Tuning the density of YSc2InN4 (Pmm2) through the biaxial strain in the (001) plane

I looked for the biaxial strain in the (001) plane at which YSc2InN4 (Pmm2) has a density of 5.860 g/cm³, within 0.020 g/cm³. The runs used PBEsol in Quantum ESPRESSO. The calculations can only be done at -2, -1, 0, +1 and +2 %, so those are the values to pick from.

First I tried 0 %. The result was 5.899 g/cm³. The value so far is too high. We know that stretching a crystal usually lowers its density. So I tried +2 % next. It gives 5.729 g/cm³. The target sits between what 0 % and +2 % gave. A run at +1 %, between them, gave 5.814 g/cm³. No setting hits the target. 0 % and +1 % sit next to each other, and 5.860 g/cm³ falls between their results. Neither is close enough. The best is 0 % at 5.899 g/cm³. Linear interpolation puts the target at about +0.5 %.